## A screen of crystals of three elements for a desired elastic constant C44

Among 12 crystals of three elements, the search is for a crystal with an elastic constant C44 of 37 GPa, within 6 GPa, and the candidates are taken one by one and calculated with PET-OMat-S using UPET 0.3.1. Previous calculations supply the mean nearest-neighbour distance of all candidates considered here, which are listed in the following table.

```
candidate  structure  mean nearest-neighbour distance (Å)
SrRhGe3         I4mm                               2.6346
GeSn5N8          I-4                               1.9944
HfMoN2          P3m1                               2.2327
HfCrN2          P3m1                               2.0097
In4Cu7Au       P-3m1                               2.6408
La2Co2I        P-6m2                               2.8395
Nb6CN2         P-31m                               2.1855
PdPtP          P-62m                               2.3835
LiMgSb        P4/nmm                               2.8295
WMo2N3      P6_3/mmc                               2.1780
Ga3As2P         P3m1                               2.4353
AlNi6Au       P4/mmm                               2.5172
```

Previous results for crystals of three elements suggest an opposing trend: where the mean nearest-neighbour distance is larger, the elastic constant C44 is mostly lower, and the search draws on this. The search begins with AlNi6Au, whose elastic constant C44 comes out as 102 GPa. Because the value exceeds the target, LiMgSb is tried next, since its mean nearest-neighbour distance of 2.8295 Å is larger. It returns 12 GPa. The result lies below the target, so the next candidate should have a smaller mean nearest-neighbour distance. This is In4Cu7Au, whose mean nearest-neighbour distance is 2.6408 Å, and it yields 2 GPa. The outcome for In4Cu7Au goes against the rule of thumb, since it lies further from the target, and so the mean nearest-neighbour distance cannot be all that matters. The search carries on. With the value too low, the next choice is SrRhGe3, which has a smaller mean nearest-neighbour distance of 2.6346 Å and gives 32 GPa. The search therefore ends with this crystal, which matches the target of 37 GPa after four runs.